Which of 14 crystals that contain caesium has a minimum direct gap of 8.832 eV, within 0.300 eV? The minimum direct gap is calculated with PBE0@PBE in GPAW 26.7.0, one candidate at a time. Before these calculations, the structures were relaxed using PBEsol. Each candidate's mean atomic mass is known beforehand and given below.

```
candidate           structure  mean atomic mass (u)
Cs2TaNbO6               Fm-3m                  63.6
CsCaF3       cubic perovskite                  46.0
Cs3NbO8                 I-42m                  51.6
CsReN2F2                 C2/c                  64.2
Cs3Sb2Cl9                P321                  68.7
Cs2SnF6                 Fm-3m                  55.4
Cs2Pb2Br5Cl              Fmm2                 111.5
CsF                 rock salt                  76.0
Cs2PtCl6                Fm-3m                  74.8
CsRbSnF6                 P3m1                  50.1
Cs6ZnSnSe6                 Cm                 104.0
Cs2SiF6                 Fm-3m                  45.3
Cs2GeCl6                Fm-3m                  61.2
CsPbI3                   Amm2                 144.2
```

Earlier results for crystals that contain caesium show that those with a higher mean atomic mass mostly have a smaller minimum direct gap. This guides the choice. Cs2GeCl6 comes first and yields 4.271 eV. Too low. Next is Cs2SiF6, whose mean atomic mass is lower (45.3 u). Result: 10.233 eV. A linear estimate places the target near a mean atomic mass of 49.0 u. Of the remaining candidates, CsRbSnF6 (50.1 u) is closest and yields 8.622 eV. The result meets 8.832 eV within the tolerance, and this crystal is the one looked for.